Target minimum optical phonon frequency for InAlN2 (P3m1) through adjustment of the biaxial strain in the (0001) plane

The target is a minimum optical phonon frequency of 143.69 cm⁻¹ for InAlN2 (P3m1), with a tolerance of 0.50 cm⁻¹. We vary the biaxial strain in the (0001) plane and calculate each setting with LDA in CP2K. Only the settings -2, -1, 0, +1 and +2 % can be computed, and the search is restricted to these values.

We start at 0 % and obtain 146.51 cm⁻¹. The result lies above the target, but a single run says nothing about the direction. A second run at −1 % gives 143.92 cm⁻¹. This is within the tolerance, so the search ends here.